**Finding the pressure that gives Al2Au (antifluorite) a chosen electron mean free path at 300 K**

Our task is to find the pressure at which Al2Au (antifluorite) has an electron mean free path at 300 K of 19.9 nm, within 0.1 nm. Calculations with r2SCAN, run in the unnamed code, will answer it. The choice is restricted to 0, 2.5, 5, 7.5 and 10 GPa, since these are the only settings at which a run can be made.

The first run, at 0 GPa, gives 18.4 nm.

Starting at an end of the range gave a value that was too low. That leaves a single direction to search in, and the next choice is 5 GPa. It yields 19.5 nm.

Drawing a straight line through the last two results, we expect the target at roughly 6.8 GPa. We run at 7.5 GPa, the closest available setting, and obtain 20.0 nm.

That is close enough to the target of 19.9 nm, so we stop.